Calculations with PBEsol in VASP were used to find the biaxial strain in the (001) plane that brings the maximum atomic spin moment of Al2CoAg (P4/mmm) to 0.388 μB within 0.006 μB. Within this data set, the setting takes the values -3, -2, -1 and 0 % only.

The initial calculation at 0 % yields 0.502 μB.

A value that is too high at the very end of the range leaves only the settings on one side to be tried, and the search accordingly moved to −1 %, where the result was 0.467 μB.

A linear estimate based on the last two runs gives about −3.3 %. Of the available settings, −3 % is closest. It yields 0.386 μB.

With this result inside the tolerance, the search is complete. It required three runs.

All runs are summarized in the table below, in the sequence in which they were carried out.

```
strain (%)  max. spin moment of an atom (μB)
0                                      0.502
−1                                     0.467
−3                                     0.386
```